The question is which of 14 crystals that contain gallium has an effective hole mass of 0.421 mₑ, within 0.010 mₑ. The effective hole mass is calculated for one candidate at a time with PBEsol in GPAW 26.7.0.

For each candidate, the table below lists the band gap from earlier calculations.

```json
[
  {"candidate": "GaIn2P3", "structure": "Cmc2_1", "band gap (eV)": 0.955},
  {"candidate": "Ga3AlAs4", "structure": "Amm2", "band gap (eV)": 0.626},
  {"candidate": "Ga2GeSe", "structure": "I-42d", "band gap (eV)": 0.316},
  {"candidate": "Ga4As3P", "structure": "Pc", "band gap (eV)": 0.785},
  {"candidate": "AlGa2As3", "structure": "P-4m2", "band gap (eV)": 0.801},
  {"candidate": "Al5GaSb5As", "structure": "Pm", "band gap (eV)": 0.406},
  {"candidate": "Al2Ga2BiAs3", "structure": "Fmm2", "band gap (eV)": 0.308},
  {"candidate": "Li2GaInTe4", "structure": "I-4", "band gap (eV)": 1.617},
  {"candidate": "GaAlN2", "structure": "P-6m2", "band gap (eV)": 1.724},
  {"candidate": "Al7GaSb4As4", "structure": "Cm", "band gap (eV)": 0.457},
  {"candidate": "ZnGa2CdCu2S6", "structure": "P1", "band gap (eV)": 0.465},
  {"candidate": "Li2Ga2TeS3", "structure": "C2", "band gap (eV)": 2.428},
  {"candidate": "MgGaInTe4", "structure": "I-4", "band gap (eV)": 1.198},
  {"candidate": "GaAgSeS", "structure": "I2_12_12_1", "band gap (eV)": 0.557}
]
```

For crystals that contain gallium, earlier results suggest that a larger band gap mostly goes with a larger effective hole mass, and the choice of candidates follows this. First candidate: Al2Ga2BiAs3, with an effective hole mass of 0.069 mₑ. The value falls short, so I move to GaAlN2, where the band gap is larger (1.724 eV). It gives 0.426 mₑ. So this is the crystal that fits the target of 0.421 mₑ. The search ends after two runs.